# Adjusting biaxial strain in the (001) plane to reach a target band gap in AlP (zinc blende)

The task is to find the biaxial strain in the (001) plane that brings the band gap of AlP (zinc blende) to 2.260 eV within 0.030 eV. To this end, calculations were performed with G0W0@PBE in VASP 6.6.1. All calculations start from structures that had previously been relaxed with PBEsol. Runs are possible at -4.5, -3, -1.5 and 0 % and at no other settings.

The initial run was made at -4.5 % and produced 1.885 eV.

The starting setting was the most extreme one available. Its value fell short of the target. Settings on the far side do not exist, so the search moved the other way. With -3 %, the value is 2.039 eV.

On a straight-line estimate through the last two results, the target lies at about -0.8 %. The next run was therefore made at -1.5 %, the nearest possible setting, and gave 2.177 eV.

A linear estimate from the last two results places the target at about -0.6 %. The run was made at 0 %, the closest setting available, and yielded 2.306 eV.

Although the target of 2.260 eV lies between the results of the neighbouring settings -1.5 % and 0 %, neither result is within the tolerance, and the search concludes here. The closest is 0 %, with 2.306 eV. A linear estimate between the two results puts the target near -0.5 %.

The following table records each of these runs in the sequence in which it was performed.

| strain (%) | band gap (eV) |
|---|---|
| -4.5 | 1.885 |
| -3 | 2.039 |
| -1.5 | 2.177 |
| 0 | 2.306 |